The question here is which share of S replaced by Se brings the band gap of CuAg2C3S3N3 (Cm) to 1.886 eV within 0.020 eV. It is answered with PBEsol calculations in the unnamed code. At settings other than 0, 33.3, 66.7 and 100 %, no runs could be done.

The search begins at 66.7 %, and the result there is 1.784 eV. The value is too low. Since a single run does not show the direction, a second run follows at 0 %, giving 2.012 eV.

The last two runs give a linear estimate of about 37 %. The nearest setting to this is 33.3 %, where the result is 1.892 eV. The result lies close enough to 1.886 eV to count as a match, and the search stopped here.